The biaxial strain in the (0001) plane at which the density of Ga3InCd2O8 (R-3m) attains 6.235 g/cm³, to within 0.010 g/cm³, is to be determined. For this purpose, calculations are carried out with MACE-MPA-0 using MACE. The settings open to calculation are restricted to -1.2, 0, +1.2 and +2.4 %.

The search is begun at +1.2 %, where 6.334 g/cm³ is obtained. The value obtained so far is too high. Since stretching a crystal usually lowers its density, the next run is made at +2.4 %, which gives 6.237 g/cm³. The deviation from the target of 6.235 g/cm³ is within the tolerance, so the search stops here, after two runs in all.